### Screening of crystals of three elements for a target maximum zone-centre phonon frequency without LO shift

We sought, among 15 crystals of three elements, a crystal with a maximum zone-centre phonon frequency without LO shift of 400.7 cm⁻¹, within 20.0 cm⁻¹. The maximum zone-centre phonon frequency without LO shift was calculated for one candidate at a time with rev-vdW-DF2 in CP2K 2026.2.

Earlier calculations provide the bulk modulus for every candidate. These values are collected in the following table.

```
candidate                  bulk modulus (GPa)
ZnCd3Te4 (P3m1)                         38.85
Ti2Se3S (P3m1)                          41.37
CdHg4S5 (I-4m2)                         53.53
SrSnO3 (cubic perovskite)              133.86
MoSeS (P-3m1)                           52.98
Ge2SeS (R-3m)                           59.94
PtMoS4 (C2/m)                           53.90
TaMoSe4 (P-6m2)                         47.47
TiAlC2 (P4/mmm)                        217.13
Sc4GeTe7 (P-3m1)                        32.57
PtSnS4 (P2/m)                           44.22
WSnTe4 (P2/m)                           33.70
NbMoS4 (Cm)                             57.25
SrAl2Te4 (I422)                         28.57
SrHfO3 (cubic perovskite)              167.70
```

For crystals of three elements, earlier calculations indicate that the maximum zone-centre phonon frequency without LO shift is mostly higher where the bulk modulus is higher. This relation informed the order in which candidates were examined.

The calculation for CdHg4S5, the first candidate, gives 263.6 cm⁻¹. The value lies below the target. The next candidate, SrSnO3, has a higher bulk modulus of 133.86 GPa and yields 631.6 cm⁻¹. Being above the target, this result points to a lower bulk modulus. NbMoS4, with 57.25 GPa, was therefore calculated next and gives 388.1 cm⁻¹. This is the crystal sought, identified after three runs.